My aim was a crystal with a band gap of 1.46 eV, within 0.20 eV, chosen from 11 crystals of two elements. I calculated each candidate's band gap in turn with B3PW91 in PySCF 2.15.1. The atomic positions and cells had been relaxed with r2SCAN before I ran these calculations.

Each candidate's mean atomic mass was available before the search:

```
candidate,structure,mean atomic mass (u)
SnTe,rock salt,123.16
KI,rock salt,83.00
PbTe,NiAs type,167.40
KCl,CsCl type,37.27
Sn3As4,P-43m,93.69
BaTe,rock salt,132.47
KBr,rock salt,59.50
PbSe,rock salt,143.09
Si7Ge,Pm,33.65
HgSe,zinc blende,139.78
BaS,rock salt,84.70
```

Earlier results offer a useful hint for crystals of two elements. Those with a higher mean atomic mass mostly have a smaller band gap, so I chose with that in mind.

I began with SnTe and got 0.31 eV.

That is too low, so next comes a crystal with a lower mean atomic mass: Sn3As4, with 93.69 u. It gives 1.51 eV.

With this, the search is over: this crystal is the one I was after.